The minimum direct gap of La2YAl3O9 (Cmmm) as a function of biaxial strain in the (001) plane

At which biaxial strain in the (001) plane does the minimum direct gap of La2YAl3O9 (Cmmm) come to 2.92 eV, within 0.02 eV? We answer this with calculations using PBE in CP2K 2026.2. The settings available for the runs were 0, +1.2, +2.4 and +3.6 %, and no others.

At 0 %, the first calculation gives 3.41 eV.

Our first run used the outermost setting there is, and the value it gave is too high. That leaves just one side to explore, so we move on to +2.4 %, which yields 3.09 eV.

A linear estimate from the last two runs puts the target near +3.7 %, so we run at +3.6 %, the closest setting available, and get 2.92 eV.

That is close enough to the target of 2.92 eV, and the search stops after three runs.